We want the share of Se replaced by S at which CdSe (zinc blende) has a density of 5.116 g/cm³, within 0.050 g/cm³. The calculations for this are done with Stillinger-Weber in LAMMPS 22 Jul 2025. The available settings are 0, 25, 50, 75 and 100 %, and runs can only be done at these values.

For a start, we try 100 %, which gives 4.830 g/cm³.
Here is what we know so far: the first run used the end of the range, and its value is too low. The remaining settings all lie on one side of it. Trying 75 % next, we get 5.081 g/cm³.
This falls within the tolerance, so the search is finished.